GLLB-SC calculations in GPAW, done one candidate at a time, are used to find which of 12 crystals of space group Cm has a minimum direct gap within 0.200 eV of 1.486 eV. The structures were not relaxed with the method used for these calculations. They come from an earlier relaxation with PBEsol. For all candidates, the mean atomic mass is known in advance:

| candidate | mean atomic mass (u) |
|---|---|
| Si7Ge5 | 46.65 |
| YSc5InN7 | 37.61 |
| Zn2SO | 44.70 |
| YSc2AlN4 | 32.73 |
| ZrTiO4 | 33.85 |
| ZnCd3Se3S | 83.95 |
| Ga5AsP4 | 54.74 |
| Al3GaO6 | 24.67 |
| YGa2N3 | 45.06 |
| Al4Sb3As | 68.52 |
| Zn3CdTe4 | 102.37 |
| Y2ScAlGaN5 | 38.95 |

For crystals of space group Cm, earlier results suggest that the minimum direct gap is mostly smaller where the mean atomic mass is higher. We use this as a guide.

Starting with Ga5AsP4, we obtain 2.615 eV. The result lies above the target, so we pick Al4Sb3As, whose mean atomic mass of 68.52 u is higher. Its result is 1.742 eV. The result is too high. Going to a higher mean atomic mass leads us to ZnCd3Se3S (mean atomic mass 83.95 u), with a result of 1.584 eV. That is within the tolerance, so the search ends with this crystal.